## Matching a wanted minimum direct gap within a set of crystals with the half-Heusler structure

Among 8 crystals with the half-Heusler structure, a crystal with a minimum direct gap of 1.15 eV, within 0.06 eV, is sought. The candidates are calculated individually with PBE in VASP. The table below lists the formation energy of each candidate, taken from previous calculations.

```
candidate  formation energy (eV/atom)
CaMgGe                        −0.4951
TaFeSb                        −0.2924
RbNaSe                        −0.9698
CaHF                          −2.2248
RbAgSe                        −0.3682
VFeSb                         −0.2172
NbFeSb                        −0.3547
KLiO                          −1.0502
```

Previous calculations on crystals with the half-Heusler structure show that a smaller minimum direct gap is mostly found together with a higher formation energy. The next candidate is chosen with this in mind.

The search starts with CaHF, and the result is 5.07 eV.

The value lies above the target. Moving to a higher formation energy, the next choice is RbAgSe (formation energy: −0.3682 eV/atom), with the result 0.40 eV.

A straight line through the last two results puts the target at a formation energy of about −0.6664 eV/atom. Of the remaining candidates, CaMgGe comes closest (−0.4951 eV/atom), and it gives 1.17 eV.

This crystal therefore meets the requirement, and the search concludes after three runs.